We look for the biaxial strain in the (0001) plane at which NbWSe4 (P-6m2) has a density of 7.706 g/cm³. A deviation of up to 0.020 g/cm³ is accepted. Each run is a PBE+D3(BJ) calculation with VASP. Runs can be done at 0, +1.2, +2.4 and +3.6 % and nowhere else. Any answer has to come from one of these settings.

The first run, at 0 %, gives 8.010 g/cm³. The search stands at a value that is too high. It is known that stretching a crystal usually lowers its density. Following that, the next setting is +1.2 %. It gives 7.850 g/cm³.

The last two runs suggest, by a straight line, a setting of about +2.3 %. The closest we can use is +2.4 %. It gives 7.701 g/cm³. That is within the tolerance of the target. The search ends here.